Calculations with LAK in VASP are made for one candidate at a time to find which of 13 crystals of space group Pm has a band gap of 0.873 eV to within 0.090 eV. The crystal structures were relaxed with r2SCAN beforehand. For guidance, the mean atomic mass of each candidate is known and tabulated here.

| candidate | mean atomic mass (u) |
|---|---|
| In3Ag3SnSb | 113.6 |
| ZrHfTi2Si8 | 49.2 |
| Si5GeP8 | 32.9 |
| AlInAg2Se4 | 84.2 |
| Si3Sn3N8 | 39.5 |
| Mg3Zn5O8 | 33.0 |
| In8As5P3 | 86.6 |
| Ti3VSi2Ge2 | 49.5 |
| Al3Ga5C6 | 35.8 |
| HfNb3Si2Ge2 | 82.3 |
| AlIn7AsP7 | 70.2 |
| HfNiRu2Si4 | 69.0 |
| Si3Ge2SnC2 | 46.5 |

Among crystals of space group Pm, a higher mean atomic mass has mostly gone with a smaller band gap in earlier results, and the search uses this to choose the next candidate.

The search begins with In3Ag3SnSb, for which the result is 0.000 eV.

The value falls short of the target. Next is In8As5P3, which has a lower mean atomic mass (86.6 u). Result: 0.872 eV.

This crystal meets the target, and no further candidates need to be checked.